**Determination of the biaxial strain in the (10-10) plane that gives Al2AsP (P3m1) a specified maximum zone-centre phonon frequency without LO shift**

For Al2AsP (P3m1), the biaxial strain in the (10-10) plane is varied until the calculated maximum zone-centre phonon frequency without LO shift equals 403.2 cm⁻¹ within 2.0 cm⁻¹. All runs use PBE+D3 in CP2K 2026.2. Only the following settings can be evaluated: -1.5, 0, +1.5 and +3 %.

At 0 %, the initial run gives 415.9 cm⁻¹. Since the result exceeds the target and the direction is not yet known, a further run is made at +3 %, giving 397.9 cm⁻¹. From a straight line through the previous two points, the target should be reached at roughly +2.1 %. The next run, at +1.5 %, gives 404.2 cm⁻¹. This meets the tolerance, and the search is complete after three runs.